The task was to find which of 13 crystals of space group Cmmm had a mean nearest-neighbour distance of 2.6409 Å, within 0.0300 Å. The mean nearest-neighbour distance was calculated with SevenNet-l3i5 in SevenNet for one candidate at a time.

The known mean atomic mass of the candidates is listed in the next table.

```json
[
  {"candidate": "Zn3SnS4", "mean atomic mass (u)": 55.4},
  {"candidate": "Mn3Zn4Pt", "mean atomic mass (u)": 77.7},
  {"candidate": "Al3NiRu2", "mean atomic mass (u)": 57.0},
  {"candidate": "TiNbS4", "mean atomic mass (u)": 44.8},
  {"candidate": "TaV2MoO8", "mean atomic mass (u)": 42.2},
  {"candidate": "La3TaO7", "mean atomic mass (u)": 64.5},
  {"candidate": "Mg3ZnO4", "mean atomic mass (u)": 25.3},
  {"candidate": "V3WO8", "mean atomic mass (u)": 38.7},
  {"candidate": "GaAgO2", "mean atomic mass (u)": 52.4},
  {"candidate": "Cr2MoO9", "mean atomic mass (u)": 28.7},
  {"candidate": "TaV2W3", "mean atomic mass (u)": 139.1},
  {"candidate": "AlFe2B2", "mean atomic mass (u)": 32.1},
  {"candidate": "NbW", "mean atomic mass (u)": 138.4}
]
```

Among crystals of space group Cmmm, a higher mean atomic mass had mostly come with a larger mean nearest-neighbour distance in earlier results, so this trend was followed when picking candidates.

The first candidate was TaV2MoO8, with a calculated mean nearest-neighbour distance of 1.9830 Å.

To bring the value up, a candidate with a higher mean atomic mass was needed. The choice was NbW, at 138.4 u, and its result was 2.8016 Å.

Since the result was above the target, I moved to a lower mean atomic mass and took Mn3Zn4Pt (77.7 u). This gave 2.6497 Å.

This identified the crystal that had been sought, so no more candidates were checked.